## On the strain along [110] under uniaxial stress needed for a given band gap in SiO2 (rutile)

Calculations with LDA in SIESTA 5.4.2 are used to find at which strain along [110] under uniaxial stress the band gap of SiO2 (rutile) comes to 5.776 eV, within 0.020 eV. Runs could be performed at -1.2, 0, +1.2 and +2.4 % and at no other settings.

At 0 %, the first run yields 5.680 eV. With the result too low and no direction yet known, a second run is made at +2.4 %, giving 5.420 eV. By a linear estimate from the last two runs, the target lies at about -0.9 %. At -1.2 %, the nearest setting available, the value is 5.780 eV. Since this is within the tolerance of the target value, the search was complete after three runs.